A maximum zone-centre phonon frequency without LO shift of 325.73 cm⁻¹, within 10.00 cm⁻¹, is sought among 10 crystals that contain lithium. For this purpose, the candidates are calculated individually with UPET at the PET-MAD-S 1.6 level. For all candidates, the mean atomic mass is available beforehand. The values are listed below.

| candidate | mean atomic mass (u) |
|---|---|
| Li2AlAuN2 (Pmn2_1) | 44 |
| LiPbAs (P4_2/mmc) | 96 |
| LiBiTe2 (R3m) | 118 |
| LiY2Zn8In (Pmmm) | 69 |
| LiGaPd2 (Heusler) | 72 |
| CsLi2Cl3 (Cmcm) | 42 |
| Li2ZnGeTe2Se2 (P1) | 71 |
| LiSn2As2 (R-3m) | 79 |
| Li3Pt (Fm-3m) | 54 |
| Li2AgSb (Cmcm) | 61 |

Earlier results for crystals that contain lithium show that those with a higher mean atomic mass mostly have a lower maximum zone-centre phonon frequency without LO shift. This was used to guide the choice of candidates.

The calculation for Li2AgSb, chosen as the first candidate, gives 350.77 cm⁻¹.

A crystal with a higher mean atomic mass is required because the result lies above the target. LiY2Zn8In, with a mean atomic mass of 69 u, is calculated next and gives 327.85 cm⁻¹.

This is within the tolerance of the target, 325.73 cm⁻¹, and this crystal is therefore identified as the one sought. The search ended after two runs.